Finding the biaxial strain in the (001) plane that gives LaIr2 (cubic Laves) a chosen density

At which biaxial strain in the (001) plane does the density of LaIr2 (cubic Laves) reach 15.23 g/cm³, within 0.03 g/cm³? Calculations with PBE in GPAW answer this. Only the settings -4.5, -3, -1.5 and 0 % are available for runs.

The first run, at 0 %, gives 15.02 g/cm³.

It is known that stretching a crystal usually lowers its density. As the value obtained so far is too low, the search moves to −3 %, and the result there is 15.41 g/cm³.

Following a straight line through the last two runs, the target lies near −1.6 %. The next run uses −1.5 %, the nearest setting, and gives 15.21 g/cm³.

This meets the target of 15.23 g/cm³ within the tolerance, and no further runs are needed.